The question: which of 12 crystals that contain manganese has a maximum atomic spin moment of 3.80 μB, within 0.04 μB? The maximum atomic spin moment is calculated with r2SCAN in GPAW 26.7.0, for one candidate at a time.

Each candidate's density of states near the Fermi level is already known from earlier work. Here they are.

```
candidate          structure  DOS within 0.2 eV of the Fermi level (states/eV per atom)
MnPd2Sn              Heusler                                                      0.379
MnFeBi                 P-62m                                                      0.611
LuMn2Si2              I4/mmm                                                      0.528
MnCu2SnSe4             I-42m                                                      0.037
MnZn               CsCl type                                                      0.469
LaMnO3      cubic perovskite                                                      0.100
MnAg3             Cu3Au type                                                      0.383
MnCo2Sn              Heusler                                                      0.429
SrMnAuAs2              I-4m2                                                      0.253
MnFeSb                 P-62m                                                      0.694
MnGaNi2              Heusler                                                      0.703
Mg2MnIn              Heusler                                                      0.485
```

Among crystals that contain manganese, a higher density of states near the Fermi level mostly goes with a smaller maximum atomic spin moment. We use this to choose the next candidate.

First up is MnGaNi2, with a result of 3.63 μB. Too low. The next candidate should have a lower density of states near the Fermi level. We take MnFeBi (0.611 states/eV per atom), which gives 3.81 μB. This is the crystal we were looking for.